What biaxial strain in the (10-10) plane gives HfGaCo (P-62m) the mean nearest-neighbour distance we are after

The aim was a mean nearest-neighbour distance of 2.54 Å for HfGaCo (P-62m), within 0.01 Å, by adjusting the biaxial strain in the (10-10) plane. All runs were optB88-vdW calculations in SIESTA. I should mention that I'm limited to -4.5, -3, -1.5 and 0 %, and runs at any other setting aren't possible.

A first calculation at -4.5 % came out at 2.48 Å.
So far the value had come out too low. As stretching a crystal usually moves its atoms apart, the sensible next step was -3 %, and that run gave 2.51 Å.
A linear estimate from the last two points puts the target at roughly -1.5 %, so the next run was at -1.5 %, the closest available setting, giving 2.54 Å.
That falls within the tolerance, so no further runs were needed.